This section asks one question. What share of K replaced by Cs gives KCl (rock salt) a transverse speed of sound of 1.9 km/s, within 0.1 km/s? Runs with PBEsol in Quantum ESPRESSO 7.5 settle it. We can compute results at 0, 25, 75 and 100 %, and at no other setting.

We start at 0 %. The result is 2.2 km/s.

The search started from an extreme setting. That run gave a value that was too high. All remaining settings therefore lie on one side. The next choice was 25 %, which gave 1.9 km/s. The search ends here. The setting 25 % gives 1.9 km/s, which meets the target.